# Crystals of two elements: looking for a chosen Debye temperature

We look for a crystal with a Debye temperature of 441.27 K, give or take 9.00 K, among 10 crystals of two elements. The Debye temperature is computed for one candidate after another, with MACE-MPA-0 in MACE.

Earlier calculations give the mean nearest-neighbour distance of each candidate, listed below.

| candidate | structure | mean nearest-neighbour distance (Å) |
|---|---|---|
| HfAl3 | Cu3Au type | 2.880 |
| Mn3Fe5 | Im-3m | 2.441 |
| NaBr | rock salt | 3.022 |
| V7Cu | I4/mmm | 2.547 |
| ThRh | Cmcm | 2.899 |
| TiMo2 | cubic Laves | 2.756 |
| YAu | CsCl type | 3.125 |
| Re3P | I-42m | 2.404 |
| SrGa2 | P6/mmm | 2.834 |
| NbMo3 | P2/m | 2.751 |

Past results for crystals of two elements point the way: a larger mean nearest-neighbour distance has mostly come with a lower Debye temperature, and the choice follows from that.

To start, we calculate SrGa2 and get 283.68 K. Below the target. Mn3Fe5 has a smaller mean nearest-neighbour distance, 2.441 Å, and gives 464.32 K. Drawing a straight line through the last two points, the target should sit at a mean nearest-neighbour distance near 2.491 Å. The closest remaining candidate is V7Cu at 2.547 Å, which gives 374.46 K. The search stops here without a match. Going by the results so far and the rule that guided the search, the crystal we are after should have a mean nearest-neighbour distance between 2.441 Å and 2.547 Å, but none of the candidates not yet tried falls in that range. The closest result came from Mn3Fe5, at 464.32 K. This took three runs in total.